# A step-by-step search among crystals that contain tantalum for a target formation energy

Our task is to find a crystal. It should have a formation energy of −0.2690 eV/atom, within 0.0500 eV/atom. The candidates are 10 crystals that contain tantalum, and we calculate them one by one with PET-OMAD-S in UPET 0.3.1.

The next table shows one known value per candidate. It is the volume per atom, taken from earlier calculations.

```
candidate,structure,volume per atom (Å³)
HfTi2TaNb2N6,Pmm2,10.3
Ta3Nb3Ge2,R32,16.7
Ta3PC2,R32,12.8
TaNbW2C2N2,Pm,10.5
Ta3Si,Pm-3n,16.3
Ta3Au,Pm-3n,17.3
TaNb5N6,P-62m,10.4
TaNbC,P3m1,13.7
TaNbAl6,P4/nmm,15.6
Ta2H,C2/m,12.5
```

Here is a useful pattern from earlier results. Among crystals that contain tantalum, the formation energy is mostly higher when the volume per atom is larger. This guides the search.

We start with HfTi2TaNb2N6. The calculation gives −1.5632 eV/atom. The value lies below the target. The next candidate should have a larger volume per atom. Ta3Nb3Ge2 has 16.7 Å³, and it gives −0.2799 eV/atom. This is the crystal we were looking for. The search stops here.